The task was to identify which of 10 crystals of space group P4/mmm has a maximum zone-centre phonon frequency without LO shift of 591 cm⁻¹ within 20 cm⁻¹. The maximum zone-centre phonon frequency without LO shift was computed successively for individual candidates with MACE-MPA-0 in MACE.

As a starting point, the table below lists the mean nearest-neighbour distance of each candidate as obtained in earlier calculations.

| candidate | mean nearest-neighbour distance (Å) |
|---|---|
| TiTaCo6 | 2.55 |
| Al4CuIr | 2.54 |
| FePt2Mo | 2.72 |
| TiAlCo6 | 2.51 |
| CoMoSi2 | 2.47 |
| GaAgTeSe | 2.84 |
| Sr3Ti2SnO9 | 2.14 |
| La2Ti2TeO5 | 2.24 |
| Y2TiMnO6 | 2.08 |
| NbWSiC | 2.38 |

For crystals of space group P4/mmm, earlier results indicate that the maximum zone-centre phonon frequency without LO shift is mostly lower where the mean nearest-neighbour distance is larger. The search made use of this relation.

The calculation for La2Ti2TeO5, taken first, gives 628 cm⁻¹. As the result exceeds the target, we turned to a crystal with a larger mean nearest-neighbour distance, namely CoMoSi2 (2.47 Å), which yields 318 cm⁻¹. The value lies below the target. The next candidate, NbWSiC, has a smaller mean nearest-neighbour distance of 2.38 Å and gives 490 cm⁻¹. The search concluded without a match. On the basis of the results obtained and the rule that guided the selection, the desired crystal should have a mean nearest-neighbour distance between 2.24 Å and 2.38 Å, but none of the untried candidates falls within this interval. The closest result was that of La2Ti2TeO5, at 628 cm⁻¹.